# Searching crystals of space group R3 that contain silicon for a given bulk modulus

Which of the 10 crystals of space group R3 that contain silicon has a bulk modulus of 173.73 GPa, give or take 3.00 GPa? I checked one candidate at a time with PET-OMat-S calculations in UPET.

Earlier calculations already give the formation energy of every candidate, listed below.

```
candidate	formation energy (eV/atom)
Ru4SiC3	0.410
Ni3RuSi4	-0.505
Co6NiPdSi8	-0.537
Ru4SiGe3	-0.331
Si11Ge	0.012
Fe4Si3Pb	-0.005
Ru4SiPb3	0.355
Al3Co4Si	-0.491
Ru4SiSn3	-0.095
CrPt3Si4	-0.408
```

Earlier results for crystals of space group R3 that contain silicon show that those with a higher formation energy mostly have a lower bulk modulus, so I used that to guide the choice.

First up was Ru4SiSn3, with a result of 150.07 GPa.

With the result too low, Ru4SiGe3 came next because of its lower formation energy (-0.331 eV/atom). It gave 172.35 GPa.

That puts it within the tolerance, so I stopped the search with this crystal.